**Screening crystals that contain germanium by minimum optical phonon frequency**

The search asks which of 8 crystals that contain germanium has a minimum optical phonon frequency of 17.46 cm⁻¹, within 4.00 cm⁻¹. The minimum optical phonon frequency is calculated with PET-OMat-S in UPET, one candidate at a time.

For each candidate, the bulk modulus is already available from earlier calculations and is collected in the table that follows.

```
candidate           bulk modulus (GPa)
SiGe5N8 (I-4)                    193.3
NiRuGe2 (P2_1/m)                 148.1
Ge3C (P-3m1)                      68.5
Hf2SiGe (Pmc2_1)                 138.4
Co3PdSi3Ge (R3)                  181.4
CoCu2GeTe4 (I-42m)                37.2
Pd6Si2Ge (P-62m)                 164.2
CuAgHgGeTe4 (Ama2)                39.7
```

Among crystals that contain germanium, earlier results indicate that a higher bulk modulus mostly goes with a higher minimum optical phonon frequency, so the search was steered by the bulk modulus of each candidate. The search begins with Hf2SiGe, and the calculation gives 89.91 cm⁻¹. To bring the value down, the search turns to CuAgHgGeTe4, which has a lower bulk modulus of 39.7 GPa. Its result is 19.94 cm⁻¹. This crystal is therefore the one the search was looking for, found after two runs.